**A target band gap among crystals of two elements**

Which of 12 crystals of two elements has a band gap of 10.12 eV, within 0.40 eV? To find out, we calculate the band gap with GLLB-SC in GPAW for one candidate after another. The crystal structures were relaxed beforehand with a different method, PBEsol.

Each candidate's mean atomic mass is known in advance and appears in the table below.

```
candidate          mean atomic mass (u)
CaBr2 (Pnnm)                      66.63
Mg3P2 (Pn-3m)                     26.97
ScF3 (R-3c)                       25.49
Al2O3 (P3_121)                    20.39
SiGe3 (R3m)                       61.49
MgS (zinc blende)                 28.18
SbO2 (C2/c)                       51.25
CdAs2 (I4_122)                    87.42
Si2Ge (C2/m)                      42.93
SiO2 (Cc)                         20.03
CdTe (P6_422)                    120.00
GaP (zinc blende)                 50.35
```

In earlier results for crystals of two elements, the band gap was mostly smaller when the mean atomic mass was higher. The next candidate is chosen with this in mind.

1. The search begins with SbO2, and the result is 3.58 eV.
2. Since the value falls short of the target, SiO2 was taken next because of its lower mean atomic mass of 20.03 u. The result is 9.99 eV.

The search therefore ends with this crystal.